Here the search is over 11 crystals of space group P2_1/m for an effective hole mass of 1.188 mₑ, allowing 0.090 mₑ. The calculations are done one at a time with r2SCAN in GPAW. Here is the band gap for each candidate, taken from earlier calculations:

| candidate | band gap (eV) |
|---|---|
| SiGe | 0.714 |
| Ag3SiP7 | 0.585 |
| TaVO5 | 1.868 |
| Ag3PbP7 | 0.799 |
| Si2SnN4 | 2.749 |
| PbSO3 | 3.710 |
| CdSnO2 | 0.744 |
| Si5Sn | 0.405 |
| Ag3SnP7 | 0.708 |
| KPH2 | 2.498 |
| YSc2N3 | 0.437 |

Among crystals of space group P2_1/m, the earlier results show a trend: a larger band gap mostly comes with a larger effective hole mass. This tells us where to look. For the first calculation I took PbSO3. The result is 2.446 mₑ. That is too high, so the next candidate should have a smaller band gap: TaVO5, with 1.868 eV. It gives 2.425 mₑ. The value is above the target. A crystal with a smaller band gap is needed, so I took Si5Sn (band gap of 0.405 eV), and it gives 0.242 mₑ. Drawing a straight line through the last two points, the target corresponds to a band gap near 1.039 eV. The nearest remaining crystal is Ag3PbP7 (0.799 eV), which gives 0.568 mₑ. So the search stops here without a hit. From what we have computed and the rule we followed, the band gap of the wanted crystal should lie between 0.799 eV and 1.868 eV. None of the remaining untried candidates lies there, and the nearest value we found was 0.568 mₑ, for Ag3PbP7.